The aim is to find the share of In replaced by Al that brings the formation energy of In4SbAsP2 (Pmm2) to -0.247 eV/atom, within a tolerance of 0.010 eV/atom. The calculations are carried out with PBEsol in the unnamed plane-wave code. Only the settings 0, 25, 50, 75 and 100 % were available for the calculations.

Starting at 0 %, the calculation yielded -0.140 eV/atom.

Because the first run was made at the extreme setting and its result was too high, the search can proceed in one direction only. The run at 50 % followed and gave -0.252 eV/atom.

The result agrees with the target of -0.247 eV/atom within the tolerance, so no further runs are needed. The search took two runs.